Search among films with (100) faces for a target ionisation energy

A search was made among 11 films with (100) faces for an ionisation energy of 6.9 eV, within 0.1 eV, with each candidate calculated in turn using HSE06@PBE in GPAW. Before these calculations, the structures were relaxed with PBEsol. Values of the band gap for each candidate were available from earlier calculations and are listed in the following table.

```
candidate	crystal structure	film	band gap (eV)
ZnPbPF(100)	P4/nmm	5.9 Å	1.371
RbTlO(100)	P4/nmm	5.1 Å	1.964
CsSrBr3(100)	Pnma	12.6 Å	5.307
Mg2Ge3O8(100)	–	10 Å, Mg at the surface	4.952
SiO2(100)	rutile	14.7 Å	6.679
ZnCdO2(100)	Pmn2_1	10.2 Å	2.159
MgZn3S4(100)	Pmn2_1	9.6 Å	3.943
AlIn2N3(100)	Cmc2_1	5.1 Å	1.377
Ga3SbAs2(100)	Imm2	6.2 Å	0.665
Cd3Te2Se(100)	I-4m2	6.8 Å	2.066
Bi2Se3(100)	Pnma	11.7 Å	1.487
```

Earlier results for films with (100) faces showed that those with a larger band gap mostly had a higher ionisation energy, and this guided the choice of candidates.

The first calculation, for RbTlO(100), yielded 4.3 eV.

The value lay below the target, so the search moved to a larger band gap. For CsSrBr3(100), with 5.307 eV, the calculation gave 7.5 eV.

A linear estimate based on the last two results gave a band gap of about 4.680 eV. The candidate Mg2Ge3O8(100), with 4.952 eV, was closest and resulted in 6.9 eV.

The value agreed with the target of 6.9 eV, so this crystal was taken as the one sought.